# The density of crystals that contain antimony: a screening study

Calculations with PBEsol in Quantum ESPRESSO 7.5 are made one candidate at a time to find which of 13 crystals that contain antimony has a density of 4.63 g/cm³, within 0.20 g/cm³. Known values of mean atomic mass for all candidates are given below.

| candidate | mean atomic mass (u) |
|---|---|
| NiSb (rock salt) | 90 |
| Mg6SbPN2 (P4/mmm) | 33 |
| CrSbAsO6 (P312) | 38 |
| BiSb (zinc blende) | 165 |
| AlIn2Sb2P (Imm2) | 89 |
| GaInSbP (P3m1) | 84 |
| AgPt2SbO4 (Immm) | 85 |
| NaAg4Sb2 (R-3m) | 100 |
| AuSbS2 (R-3m) | 96 |
| ZrRuSb (P31m) | 105 |
| Ca4SbAsSe (P3m1) | 62 |
| CaHg2Sb2 (I4/mmm) | 137 |
| CaYSbS (P4/mmm) | 71 |

In earlier results for crystals that contain antimony, the density is mostly higher when the mean atomic mass is higher. This relation is used to select the next candidate.

For GaInSbP, the first candidate, the density comes out as 5.21 g/cm³. This is above the target, so the next candidate has a lower mean atomic mass: CaYSbS, with a mean atomic mass of 71 u. It gives 4.51 g/cm³. This crystal therefore meets the criterion, and the search stops after two runs.